The aim is a minimum direct gap of 2.695 eV (within 0.100 eV) among 12 crystals that contain aluminium. LDA calculations in GPAW treat one candidate at a time. Prior to these calculations, the geometries were relaxed using r2SCAN. Known values of mean atomic mass for all candidates are given in the following table.

```
candidate           mean atomic mass (u)
ScAl2Ga2InN6 (Cm)                     36
ScAl5N6 (P-4m2)                       22
Al2O3 (R3m)                           20
AlGaAsP (P3m1)                        51
AlInHgTe2S2 (C2)                      95
ScAlCdTe4 (I-4)                       99
Al2SiO5 (C2/c)                        20
Al3Ga2P5 (Cm)                         38
AlIn3N4 (P-43m)                       53
AlBP2 (Pmn2_1)                        25
LaLuAl2O6 (P4/mmm)                    46
Al3InAs2P2 (Pm)                       51
```

The choice of candidates relies on a trend from earlier results for crystals that contain aluminium: a higher mean atomic mass mostly goes with a smaller minimum direct gap.

1. First in line is Al3Ga2P5, with a minimum direct gap of 1.946 eV.
2. A lower mean atomic mass is needed, and AlBP2 (25 u) is calculated next, returning 0.691 eV.
3. With AlBP2, the rule of thumb based on mean atomic mass fails, and the result moves away from the target. The search continues. Since the value is too low, Al2O3 is tried next, having a lower mean atomic mass of 20 u. It yields 4.224 eV.
4. From a straight line through the two latest points, the target lies near a mean atomic mass of 22 u. We calculate ScAl5N6, at 22 u, and obtain 2.652 eV.

This crystal is the one sought, and the search ends after four runs.